Which of 9 crystals that contain sulfur has a formation energy of -0.2913 eV/atom, within 0.0300 eV/atom? Candidates are calculated one at a time with rSCAN in GPAW 26.7.0. For all candidates the mean atomic mass is known in advance. The values are:

```
candidate	structure	mean atomic mass (u)
In2CS	P3m1	68.4
Na2GeS3	Cmc2_1	35.8
Li2S	antifluorite	15.3
GaAuS2	I-42d	82.7
GeSnS2	P4/mmm	63.9
CuBSeS	P-4	46.3
Li2GeS3	Cmc2_1	30.4
CuBS2	I-42d	34.6
MgHgS2	P3m1	72.3
```

The choice was guided by earlier results for crystals that contain sulfur, in which a higher mean atomic mass mostly comes with a higher formation energy.

GeSnS2 is calculated first. Its formation energy is -0.2419 eV/atom. Because the result is too high, CuBSeS is calculated next, as its mean atomic mass of 46.3 u is lower. It gives -0.3101 eV/atom. Since the result agrees with -0.2913 eV/atom, this crystal is the one that was looked for.